Tuning the lattice parameter a of InAs (zinc blende) by share of As replaced by N

The target is a lattice parameter a of 5.31 Å for InAs (zinc blende), with a tolerance of 0.06 Å. The share of As replaced by N is varied between runs, each calculated with PBE in VASP. At settings other than 0, 25, 50, 75 and 100 %, no runs could be done.

The first run, at 0 %, gives 6.19 Å. The value from the first run is too high, and that run used the extreme setting. Accordingly, the search continues on the one remaining side with 25 %, which gives 5.90 Å. By a linear estimate based on the last two runs, the target lies at about 76 %. The next run is therefore at 75 %, with the result 5.33 Å. Since this value satisfies the tolerance, the search terminates after three runs.